Search over biaxial strain in the (010) plane for a chosen volume per atom of Cu2GeSe3 (Imm2)

Which biaxial strain in the (010) plane gives Cu2GeSe3 (Imm2) a volume per atom of 21.267 Å³, within 0.030 Å³? Each run is a PBEsol calculation in the unnamed code. The available settings are -1, -0.5, 0, +0.5 and +1 %, and no runs can be made at other values.

Starting at 0 %, the result is 21.156 Å³. The last result is too low, and stretching a crystal usually gives it more volume. The next run therefore uses +0.5 % and gives 21.284 Å³. That is near enough to 21.267 Å³, so the search ends after two runs. Interpolated, the setting for exactly 21.267 Å³ is about +0.434 %.